## Screening crystals of space group R32 that contain selenium for a set value of lattice parameter a

Among 9 crystals of space group R32 that contain selenium, one is sought whose lattice parameter a equals 6.53 Å to within 0.03 Å. Candidates are calculated one by one with PBE in VASP. Listed below is the mean atomic mass, already available, for each candidate.

| candidate | mean atomic mass (u) |
|---|---|
| In4Se3S3 | 79.24 |
| Ni3Se2 | 66.80 |
| Sc4Se3O3 | 46.47 |
| AlInSe3 | 75.74 |
| Fe6TeSe5 | 71.46 |
| Sc2PbB2Se7 | 72.63 |
| Mn6TeSe5 | 71.01 |
| Pt6TeSe5 | 141.08 |
| Zn6TeSe5 | 76.23 |

For crystals of space group R32 that contain selenium, earlier results indicate that the lattice parameter a is mostly larger where the mean atomic mass is higher. This serves as a guide.

For the first candidate, Zn6TeSe5, the calculated lattice parameter a is 6.73 Å. The value lies above the target. Next comes Ni3Se2, which has a lower mean atomic mass, namely 66.80 u, and gives 6.04 Å. A linear estimate places the target at a mean atomic mass of about 73.50 u. Among those not yet calculated, Sc2PbB2Se7 comes closest with 72.63 u. It yields 6.59 Å. A straight line through the two most recent points reaches the target at a mean atomic mass of roughly 71.99 u. The nearest candidate left is Fe6TeSe5, at 71.46 u, and its result is 6.39 Å. The search ends without a match. From the results so far and the rule guiding the search, the wanted crystal should have a mean atomic mass between 71.46 u and 72.63 u. None of the untried candidates falls in that interval. The closest result was that of Sc2PbB2Se7, at 6.59 Å.